Biaxial strain in the (001) plane needed for a given volume per atom in SrSiO3 (cubic perovskite)

For SrSiO3 (cubic perovskite), the biaxial strain in the (001) plane is sought at which the volume per atom comes to 9.615 Å³ (within 0.010 Å³). The runs use HSE06 in VASP. Runs are possible only at the following settings: -1.5, -1, -0.5 and 0 %.

A first run at −0.5 % yields 9.697 Å³. The result so far is too high. As stretching a crystal usually gives it more volume, the search moves to −1.5 %, which yields 9.597 Å³. The runs at −1.5 % and −0.5 % bracket the target. A run at −1 %, between them, gives 9.646 Å³. The target 9.615 Å³ lies between the results of the neighbouring settings −1.5 % and −1 %, yet both miss the tolerance. Closest: −1.5 %, giving 9.597 Å³. Linear interpolation puts the target at about −1.32 %.